GaP (zinc blende): finding the biaxial strain in the (001) plane for a given strain normal to the plane

Which biaxial strain in the (001) plane gives GaP (zinc blende) a strain normal to the plane of -0.471 %, within 0.090 %? Runs with PET-OMat-S in UPET settle this. We may carry out runs at -1, -0.5, +0.5 and +1 % and at no intermediate or additional settings.

The first run, at +1 %, gives -0.897 %.

The current result is too low. Given that a crystal that is stretched in a plane usually gets thinner across it, -0.5 % is the sensible next choice, and it yields 0.386 %.

A straight line through the two latest results meets the target near +0.50 %, so the next run is at +0.5 %: -0.461 %.

This is within the tolerance of the target, so the search ends here.